The aim of this search is to identify, among 15 crystals of three elements, one whose transverse speed of sound equals 3.21 km/s to within 0.10 km/s. Each candidate was calculated individually with SevenNet at the SevenNet-0 level. The table below gives the volume per atom of each candidate, taken from earlier calculations.

\begin{tabular}{lr}
\hline
candidate & volume per atom (Å³) \\
\hline
AlInO3 (cubic perovskite) & 10.25 \\
ScNbO4 (Cmmm) & 12.34 \\
LuNbO4 (Cmmm) & 13.13 \\
YAlO3 (R32) & 11.70 \\
Zr2InC (P6\_3/mmc) & 18.58 \\
Fe2PdPt (Pmmm) & 13.82 \\
HfTi3Mn4 (Fmmm) & 14.12 \\
FeCoB2 (Amm2) & 7.86 \\
Ga2InSb3 (Cm) & 32.20 \\
ZnCdO2 (P-4m2) & 14.58 \\
Cd2SbBr (P3m1) & 36.19 \\
Sr4As2O (I4/mmm) & 28.02 \\
TiMnO3 (R-3) & 11.25 \\
ZrWC (P3m1) & 14.60 \\
CoNiCu2 (Imm2) & 11.30 \\
\hline
\end{tabular}

For crystals of three elements, earlier calculations indicate that the transverse speed of sound is mostly lower where the volume per atom is larger. This relation informed the order in which candidates were examined.

1. Starting with TiMnO3, the calculated transverse speed of sound is 3.33 km/s.
2. The value lies above the target. The next candidate, ScNbO4, has a larger volume per atom of 12.34 Å³ and yields 4.09 km/s.
3. That ScNbO4 lies further from the target than expected shows that the volume per atom is not all that matters. As the result exceeds the target, we turned to Zr2InC, whose volume per atom is larger (18.58 Å³). The calculated value is 2.44 km/s.
4. A straight line through the last two results puts the target at a volume per atom of about 15.67 Å³. Of the remaining candidates, ZrWC comes closest (14.60 Å³), and it gives 2.48 km/s.
5. As the result falls short of the target, we turned to LuNbO4, whose volume per atom is smaller (13.13 Å³). The calculated value is 3.22 km/s.

This crystal is therefore the one sought, and the search ends here.